We look for the strain along [100] under uniaxial stress at which the band gap of Ga4SbAsP2 (Amm2) reaches 0.426 eV, within 0.010 eV, and answer this with r2SCAN calculations in VASP 6.6.1. We restrict the search to -3, -1.5, 0, +1.5 and +3 %, since the setup allows runs at these settings only.

We begin with a run at +3 %, which gives 0.498 eV.

At the outermost setting the first run gives a value that is too high. The remaining candidates all lie on one side, and the next run, with 0 %, gives 0.431 eV. This is within the tolerance, so the search ends.